**Finding the share of Ca replaced by Pb at which CaS (rock salt) reaches a given mean nearest-neighbour distance**

In this exercise we look for the share of Ca replaced by Pb at which CaS (rock salt) has a mean nearest-neighbour distance of 2.98 Å, within 0.01 Å. The calculations are done with rev-vdW-DF2 in CP2K. In this exercise the calculations can be carried out only at the settings 0, 25, 50 and 75 %, so the answer must be chosen from among these values.

Starting at 50 %, we find 2.94 Å.

This is too low, and a single run does not tell us which way to go, so we make a second run at 0 %. It gives 2.84 Å.

From a linear estimate through the last two runs, the target should lie near 70 %. The closest setting on offer is 75 %, which gives 2.98 Å.

The result is within the tolerance of the target, so we stop here, having made three runs.